**Finding the biaxial strain in the (001) plane at which HfV3O8 (Pmmm) reaches a given volume per atom**

At what biaxial strain in the (001) plane does the volume per atom of HfV3O8 (Pmmm) reach 10.55 Å³, to within 0.04 Å³? We answer this with calculations using PBEsol in GPAW. Only the settings 0, +1.5, +3 and +4.5 % are open to calculation, so the search proceeds over this list alone.

At +1.5 %, the starting point, the result is 10.78 Å³.

So far the value is too high. Since stretching a crystal usually gives it more volume, the next setting should lie on the side that corrects this, and we therefore try 0 %, which gives 10.54 Å³. This falls within the tolerance, and with it the search ends after two runs in all.